Target: a mean nearest-neighbour distance of 1.790 Å ± 0.002 Å for WO3 (P2_1/c). Setting varied: share of W replaced by Mo. Method: PBEsol, run in SIESTA 5.4.2. Only the settings 0, 50, 75 and 100 % are available for runs.

The search starts at 100 %, which gives 1.774 Å. With the first run at the edge of the range already too low, the remaining candidates all lie on one side. The next is 75 %, with 1.784 Å.

The last two runs give a linear estimate of about 60 %. At 50 %, the nearest available setting, the result is 1.793 Å. No setting meets the target. 50 % and 75 % are neighbours whose results bracket 1.790 Å, but neither lies within the tolerance. The closer is 50 %, with 1.793 Å. A straight line between the two reaches 1.790 Å at about 58 %.